We want to find, among 17 crystals that contain phosphorus, one with an estimated Vickers hardness of 3.93 GPa (within 0.10 GPa). Each candidate is calculated in turn using MACE-MPA-0+D3(BJ) in MACE 0.3.16.

From earlier calculations, the bulk modulus of each candidate is already known:

| candidate | structure | bulk modulus (GPa) |
|---|---|---|
| In3AsP2 | I-4m2 | 68.16 |
| Al2Ga4Sb3P3 | Pmm2 | 70.81 |
| Al3Ga3Sb2As3P | P31m | 75.33 |
| In6SbAs2P3 | Cm | 61.57 |
| Al3Ga2InAs2P4 | P1 | 88.31 |
| In4PN3 | P-43m | 114.22 |
| Al3In2As4P | Imm2 | 76.86 |
| GaBSbP | P3m1 | 81.56 |
| Al3In3Sb3As2P | Cm | 59.21 |
| Ga2SbP | Pmc2_1 | 71.31 |
| Al4As2PN | I-4 | 108.77 |
| Al3In2As3P2 | R3m | 77.15 |
| Al3Ga2InAs4P2 | P1 | 83.19 |
| In8As5P3 | P2 | 63.88 |
| GaInP2 | P3m1 | 74.47 |
| AlGa2InSbP3 | Pm | 71.94 |
| In5AsP4 | I-4m2 | 69.60 |

In crystals that contain phosphorus, the bulk modulus and estimated Vickers hardness have tended to move together in earlier results: a higher bulk modulus mostly means a higher estimated Vickers hardness. That guides the search.

I started with In6SbAs2P3, whose estimated Vickers hardness comes out as 3.46 GPa. This is too low. Going to a higher bulk modulus leads to In5AsP4, at 69.60 GPa, which gives 4.03 GPa. That is within tolerance, so this crystal is the answer to the search.